Question: which biaxial strain in the (001) plane brings the mean nearest-neighbour distance of Hf2Ti3N5 (C2/m) to 2.1423 Å, within 0.0007 Å? Method: PET-MAD-S 1.6 in UPET 0.3.1. No setting other than -1, 0, +1 and +2 % is open for a run.

The first run, at +1 %, gives 2.1463 Å. The value so far is too high. It is known that stretching a crystal usually moves its atoms apart. The next setting is therefore 0 %. It gives 2.1428 Å. This lies close enough to the target of 2.1423 Å. The search stops after two runs.